This search covers 9 films that contain sodium. The goal is an ionisation energy of 2.71 eV, within 0.10 eV. Candidates are calculated one at a time with PBE+D3(BJ) in VASP. Before these calculations, all structures were relaxed with PBE. The table below lists the band gap of each candidate from earlier calculations.

| candidate | crystal structure | film | band gap (eV) |
|---|---|---|---|
| K4NaCl5(100) | C2/m | 6.4 Å | 3.02 |
| Na2LiGaAs2(110) | Cmce | 13.9 Å | 0.71 |
| Na2ClF(110) | P4/mmm | 13.3 Å | 4.97 |
| CsNa2BO3(100) | Pmmn | 5.9 Å | 1.62 |
| NaBiSeS(100) | Pmn2_1 | 8.4 Å | 0.62 |
| Na3P(0001) | P6_3/mmc | 13.3 Å | 0.46 |
| Na2HgO2(110) | I4/mmm | 9.8 Å | 1.92 |
| NaAgO(110) | half-Heusler | 6.0 Å | 0.46 |
| NaGaSe2(101) | I4/mcm | 9.9 Å | 1.90 |

Earlier results for films that contain sodium show a trend. Those with a larger band gap mostly have a higher ionisation energy. We use this to choose the next candidate.

We begin with Na2LiGaAs2(110), which gives 4.12 eV. The result is above the target. The next candidate should have a smaller band gap. We take Na3P(0001), whose band gap is 0.46 eV. It gives 2.67 eV. The value agrees with 2.71 eV within the tolerance. So this crystal is the one we wanted.